Locating a required minimum direct gap among crystals that contain sodium

Which of these 10 crystals that contain sodium reaches a minimum direct gap of 2.0 eV, within 0.2 eV? Candidates are calculated singly with G0W0@PBE in VASP. All crystal structures had first been relaxed with PBE.

The candidates, with their known mean atomic mass:

| candidate | structure | mean atomic mass (u) |
|---|---|---|
| NaLiNbPS6 | R3 | 34.6 |
| NaLiNb2O6 | R3 | 31.2 |
| Na2SeO | P-6m2 | 35.2 |
| KNaLi2Se2 | P4mm | 39.0 |
| Na4Au2SbAs | Amm2 | 85.3 |
| NaLaPI | P4/mmm | 79.9 |
| Na3SbSe4 | I-43m | 63.3 |
| NaHf2BiO6 | P4mm | 68.5 |
| K2NaCl3 | I4/mmm | 34.6 |
| NaLiNb2O4 | P-3m1 | 35.0 |

Guide: in earlier results for crystals that contain sodium, the minimum direct gap is mostly smaller where the mean atomic mass is higher.

We start with NaLiNb2O4: 2.4 eV. Too high, so the next pick has a higher mean atomic mass: KNaLi2Se2, 39.0 u, giving 3.6 eV. KNaLi2Se2 goes the wrong way, contrary to the rule of thumb. So mean atomic mass is not the whole story. We go on. To bring the value down, we choose a higher mean atomic mass. Na3SbSe4 has 63.3 u and gives 2.1 eV. This is the one looked for. It agrees with 2.0 eV within the tolerance.